**Worked solution: matching the ionisation energy of SiGe3 (R3m) by choice of thickness of a hydrogen-capped film with (11-20) faces**

Problem: at which thickness of a hydrogen-capped film with (11-20) faces does the ionisation energy of SiGe3 (R3m) reach 4.48 eV, within 0.01 eV? I answer this with LDA calculations in GPAW 26.7.0. The settings available to me are 5.9, 7.9, 9.8 and 11.8 Å, and nothing in between.

My first calculation is at 5.9 Å, and the result is 4.74 eV. Starting from the extreme setting gave a value that is too high, so I move inward to 9.8 Å. The result is 4.53 eV. Since the last step helped but did not reach the target, I go further, to 11.8 Å. The result is 4.48 eV. This satisfies the tolerance, so no further run is needed.